# Searching crystals that contain scandium for a target effective hole mass

Candidates: 16 crystals that contain scandium. Wanted: an effective hole mass of 1.87 mₑ, tolerance 0.06 mₑ. The effective hole mass is computed candidate by candidate with PBEsol in SIESTA. Known band gaps from earlier calculations, listed by candidate:

```
candidate           band gap (eV)
Sc2AlB3N6 (P31m)             2.27
LaScO3 (P3m1)                3.53
Sc5In2N7 (Immm)              0.82
LuScAl2O6 (I-42m)            3.02
Y2ScInN4 (C2/m)              0.82
ScAgS2 (P3m1)                1.33
ScAl2N3 (Cm)                 2.57
YScAl2In2N6 (P3m1)           1.36
ScGa3O6 (R3)                 3.11
Sc2BrNF2 (P-6m2)             1.63
LaScAl2O6 (I-42m)            3.09
ScHF2 (P4/mmm)               2.86
Sc5GaN6 (P-6m2)              0.91
ScIn3Cd2O8 (R-3m)            1.41
YScInN3 (Imm2)               1.09
La2ScAlO6 (C2/m)             3.91
```

For crystals that contain scandium, earlier results link band gap and effective hole mass. A larger band gap mostly means a larger effective hole mass. The next candidate is chosen on that basis.

Candidate 1 is LaScO3. The calculated effective hole mass is 1.96 mₑ. The result is above the target. ScGa3O6 has a smaller band gap (3.11 eV) and is tried next. It gives 1.88 mₑ. This crystal fits. The search is complete after two runs.